Problem: for Zn2TeSe (P3m1), which pressure brings the volume per atom to 25.833 Å³ within 0.200 Å³? Each trial is a PW91 calculation in SIESTA 5.4.2. The search is restricted to 0, 2, 4, 6 and 8 GPa, since no other settings can be run.

Run 1, at 0 GPa, gives 26.277 Å³. Because pressure lowers the volume per atom, a result that is too high calls for 4 GPa next. It gives 24.661 Å³. A straight line through the last two runs reaches the target at about 1.1 GPa. The nearest available setting is 2 GPa, which gives 25.418 Å³. Result: no setting found. The neighbours 0 GPa and 2 GPa bracket 25.833 Å³, both outside the tolerance, and 2 GPa comes closer, at 25.418 Å³. Interpolating linearly, 25.833 Å³ would be reached at about 1.0 GPa.